The aim is to find which of 8 point defects in crystals that contain carbon has a defect formation energy of 5.15 eV to within 0.20 eV. Candidates are taken one at a time and calculated with PET-OMat-S in UPET 0.3.1.

For each candidate, the outward shift of the neighbours from earlier calculations is listed here.

```
candidate  crystal structure                                                               defect  mean outward shift of neighbours (Å)
Si7Sn2C                   Cm                           Sn vacancy (site 2 of 2), cell of 29 atoms                                  -0.7
Si5SnC6                 P3m1                                         Sn vacancy, cell of 47 atoms                                   0.0
ZrNb2CN2              I4/mmm                                         Zr vacancy, cell of 29 atoms                                   0.0
SiC7                   P-42m  Si vacancy, −1% biaxial strain in the (001) plane, cell of 31 atoms                                   0.0
Zr3NbC2N2               R-3m                   Zr vacancy (next to 3 C and 3 N), cell of 31 atoms                                   0.1
Hf2MoSiC4               P3m1                                  Si-on-Mo antisite, cell of 32 atoms                                  -0.1
Cr2AlC              P6_3/mmc                                         Cr vacancy, cell of 31 atoms                                  -0.1
MoSi2C3                 P3m1                           Si vacancy (site 4 of 4), cell of 47 atoms                                   0.2
```

Among point defects in crystals that contain carbon, a larger outward shift of the neighbours mostly goes with a higher defect formation energy, according to earlier results. This guided which candidate to try next.

1. The first candidate is the Zr vacancy in ZrNb2CN2, and its defect formation energy comes out as 4.08 eV.
2. The result is below the target. We therefore pick the Zr vacancy in Zr3NbC2N2, whose outward shift of the neighbours is larger at 0.1 Å, and obtain 4.56 eV.
3. The next candidate is chosen with a straight line through the last two results, which meets the target at an outward shift of the neighbours of about 0.2 Å. This is closest to the Si vacancy in MoSi2C3 (0.2 Å), which gives 5.23 eV.

Since this crystal meets the target, we stop here.